I looked for a density of states near the Fermi level of 0.45 states/eV per atom, within 0.04 states/eV per atom, among 12 crystals that contain iridium. Each candidate was calculated in turn, using LDA in Quantum ESPRESSO 7.5. Before these runs, the structures were relaxed with a different method, r2SCAN.

These are the known mean atomic masses of the candidates:

| candidate | structure | mean atomic mass (u) |
|---|---|---|
| Al6Cu2Ir | P2/m | 53 |
| Al4Ni2IrRu | Pmm2 | 65 |
| CuPt4Ir | I422 | 173 |
| IrPb | CsCl type | 200 |
| TiNbIr6 | P-6m2 | 162 |
| Al4GaIr5 | P4/mmm | 114 |
| NbAl5Ir2 | I4/mmm | 77 |
| K2IrF6 | P-3m1 | 43 |
| TiIrRuW | P4mm | 131 |
| Al4CuPt2Ir | Cmmm | 94 |
| Al4CuIr5 | P4/mmm | 113 |
| Ir7Sb | Fm-3m | 183 |

Among crystals that contain iridium, a higher mean atomic mass mostly goes with a higher density of states near the Fermi level. That guides the choice here.

The first run was for TiNbIr6. It gave a density of states near the Fermi level of 0.58 states/eV per atom.

Too high. Next was TiIrRuW, with a lower mean atomic mass of 131 u. The result was 0.98 states/eV per atom.

TiIrRuW went the wrong way, despite the rule of thumb. Mean atomic mass clearly isn't the whole story. The search continued. As the value is above the target, Al6Cu2Ir is chosen next for its lower mean atomic mass of 53 u. It yields 0.33 states/eV per atom.

The last two results, on a straight line, call for a mean atomic mass near 67 u. Among the remaining crystals, Al4Ni2IrRu is closest with 65 u. Its result was 0.44 states/eV per atom.

This one fits, so I stopped here.